At which pressure does the density of WCS (C2/m) reach 11.083 g/cm³, within 0.020 g/cm³? This is answered with PET-MAD-S 1.6 calculations in UPET. Runs are available only at 0, 2.5, 5, 7.5 and 10 GPa.

Run 1 at 0 GPa yields 10.744 g/cm³. The last result was too low. Given that pressure raises the density, 2.5 GPa is chosen next. It yields 10.862 g/cm³.

The last two runs, joined by a straight line, put the target near 7.2 GPa. The run at 7.5 GPa, the closest setting available, gives 11.085 g/cm³. The result lies within tolerance. Total: three runs.